Which of the crystals of space group P4/mmm that contain oxygen has the density we want?

The task is to find, among 11 crystals of space group P4/mmm that contain oxygen, a crystal whose density is 4.98 g/cm³ within 0.10 g/cm³. I run SevenNet-l3i5 in SevenNet 0.13.0 for one candidate after another. The following table gives the known mean atomic mass of every candidate.

```
candidate   mean atomic mass (u)
KNb2BiO6                    53.0
BaHf2SnO6                   70.9
SrNb2PbO6                   57.7
NaLaZr2O6                   44.0
ZrGeO4                      38.0
ZrNb2Pb3O9                  69.5
BaSnSO2                     64.0
Ba2ZrHfO6                   64.0
NaLaTi2O6                   35.4
Sr2CaRu3O9                  44.2
Nb4TlO5F                    61.4
```

To pick candidates, I rely on what earlier results show for crystals of space group P4/mmm that contain oxygen: those with a higher mean atomic mass mostly have a higher density.

I start with BaHf2SnO6. The calculation gives 8.10 g/cm³. The result is above the target. I therefore choose NaLaTi2O6, with a lower mean atomic mass of 35.4 u, and get 4.91 g/cm³. With this result I have found the crystal I was looking for.